Search among crystals of space group Pm-3 for a target volume per atom

Among 9 crystals of space group Pm-3, one with a volume per atom of 16.261 Å³ within 0.200 Å³ is sought. LAK calculations in VASP treat one candidate at a time. The candidates and their mean atomic masses, known in advance:

| candidate | mean atomic mass (u) |
|---|---|
| Cr6CdGe | 62 |
| IrMo7 | 108 |
| V6GaSi | 50 |
| V6SiGe | 51 |
| Ta7Ir | 182 |
| IrW7 | 185 |
| Ti7Ir | 66 |
| Nb6AlSn | 88 |
| Cr6HgGe | 73 |

In earlier results for crystals of space group Pm-3, those whose mean atomic mass is higher mostly have a larger volume per atom. The selection follows this rule, restricted to crystals of space group Pm-3.

1. The search begins with Cr6HgGe, whose volume per atom comes out at 13.173 Å³.
2. The next candidate, Ta7Ir, has a higher mean atomic mass of 182 u and gives 18.344 Å³.
3. Above target, so a lower mean atomic mass is needed. IrMo7, at 108 u, gives 16.155 Å³.

This matches the target of 16.261 Å³ within the tolerance, so the crystal is the one looked for.